# Which biaxial strain in the (001) plane gives Ba3Ti2SnO9 (Cmmm) the wanted density

At which biaxial strain in the (001) plane does the density of Ba3Ti2SnO9 (Cmmm) reach 6.316 g/cm³, within 0.010 g/cm³? We answer this with rigid-ion Morse calculations in LAMMPS 22 Jul 2025. The search is limited to the settings -2, -1, 0, +1 and +2 %.

The search begins at −1 %, with a result of 6.516 g/cm³. The value so far is too high. Since stretching a crystal usually lowers its density, the search moves to 0 %, which gives 6.452 g/cm³. A straight line through the last two runs reaches the target at about +2.1 %. The nearest available setting is +2 %, which gives 6.317 g/cm³. That is within the tolerance, which ends the search after three runs.

All runs described above appear in the table below, in the order in which they ran.

| strain (%) | density (g/cm³) |
|---|---|
| −1 | 6.516 |
| 0 | 6.452 |
| 2 | 6.317 |